# Finding the biaxial strain in its plane that gives ReMoSe2S2 (single layer) a target film height

For ReMoSe2S2 (single layer), we look for the biaxial strain in its plane that gives a film height of 3.389 Å within 0.007 Å, using PET-MAD-S 1.6 calculations in UPET 0.3.1. We restrict the calculations to the settings -0.75, 0, +0.75 and +1.5 %, since the setup admits no others.

We begin with a run at 0 %. It gives 3.439 Å. We are above the target and do not yet know the direction, so we probe -0.75 %. The result is 3.468 Å. Drawing a straight line through the last two results, we expect the target at about +1.29 %. The run at +1.5 %, the nearest setting, yields 3.370 Å. The last two runs define a line that meets the target at roughly +1.06 %. We take the nearest setting, +0.75 %, and get 3.406 Å. The target of 3.389 Å lies between the results for the neighbouring settings +0.75 % and +1.5 %, but neither result falls within the tolerance. The closest is +0.75 % with 3.406 Å. A straight line between the two results reaches the target at about +1.10 %.